Using VASP and PBEsol, a series of runs was performed on Al2Ga2GeO8 (C2/m) to locate the pressure at which its lattice parameter b equals 2.933 Å within 0.001 Å. Results can be obtained at 0, 1.5, 3 and 6 GPa, but not at intermediate or further settings.

A first calculation at 0 GPa gives a value of 2.955 Å. The result up to this point is too high. Given that pressure usually shortens the lattice parameters, the setting 3 GPa is taken next, and it gives 2.943 Å. A linear estimate from the last two results places the target near 5.5 GPa, so the next run is made at 6 GPa, yielding 2.933 Å. This agrees with the target of 2.933 Å within the tolerance, and the search ends after three runs.